Screening crystals of two elements for a target minimum direct gap

This workflow searches 12 crystals of two elements for one whose minimum direct gap equals 2.825 eV to within 0.100 eV, calculating candidates one after another with r2SCAN in GPAW. The geometries entering the workflow had already been relaxed using LDA, not the method of the property calculations. The table below gives the mean atomic mass of each candidate, which is available before the search begins.

\begin{tabular}{lrr}
\hline
candidate & structure & mean atomic mass (u) \\
\hline
K2Se & antifluorite & 52.4 \\
MgTe & P6\_3/mmc & 76.0 \\
GeO2 & rutile & 34.9 \\
SnS2 & I-42d & 60.9 \\
PbTe & rock salt & 167.4 \\
CdSe & zinc blende & 95.7 \\
InP & wurtzite & 72.9 \\
RuSi & P2\_13 & 64.6 \\
K2O & antifluorite & 31.4 \\
InSb & wurtzite & 118.3 \\
SiGe2 & Pmn2\_1 & 57.8 \\
K2S & antifluorite & 36.8 \\
\hline
\end{tabular}

Among crystals of two elements, earlier results show that those with a higher mean atomic mass mostly have a smaller minimum direct gap. This guides the choice of the next candidate.

1. Beginning with SnS2, the workflow obtains a minimum direct gap of 2.080 eV.
2. Since the result lies below the target, a crystal with a lower mean atomic mass is taken next: GeO2, at 34.9 u, which gives 2.678 eV.
3. With the last result too low, K2O is chosen next for its lower mean atomic mass of 31.4 u. Its calculation gives 3.175 eV.

With the results in hand, the search comes to an end without a crystal that fits. Both the guiding rule and the values so far indicate a mean atomic mass between 31.4 u and 34.9 u for the wanted crystal, but the untried candidates all fall outside that range. The best approach to 2.825 eV was GeO2's, at 2.678 eV.